**Finding a crystal with a chosen density among crystals that contain hafnium**

Using WC calculations in SIESTA 5.4.2, one crystal at a time, we look among 13 crystals that contain hafnium for a density of 10.9 g/cm³, within 0.3 g/cm³.

We begin with the mean atomic mass, already known for each candidate and collected in the table.

```
candidate,structure,mean atomic mass (u)
MgHfSi,P6_3/mmc,76.96
HfTi5C3N3,Pm,41.32
HfN,WC type,96.25
Hf2InC,P6_3/mmc,120.95
HfVMn,Imma,94.79
HfSiC2,P3m1,57.65
HfPbO3,cubic perovskite,86.74
MgSc4HfIn2O12,C2,40.21
HfTa2C3,P-3m1,96.07
HfNbN2,P-6m2,74.85
Hf2AlC,Imm2,98.99
HfNb5N6,Cmmm,60.59
Ba2SrHfTi2O9,P3m1,52.03
```

To guide the choice, we use what earlier results for crystals that contain hafnium show, namely that a higher mean atomic mass usually comes with a higher density. The first candidate is HfSiC2, and its density comes out as 7.3 g/cm³. We are below the target and therefore move to a higher mean atomic mass. For HfVMn, at 94.79 u, we find 10.7 g/cm³. This time we obtain 10.7 g/cm³ for HfVMn, which meets the target after two runs.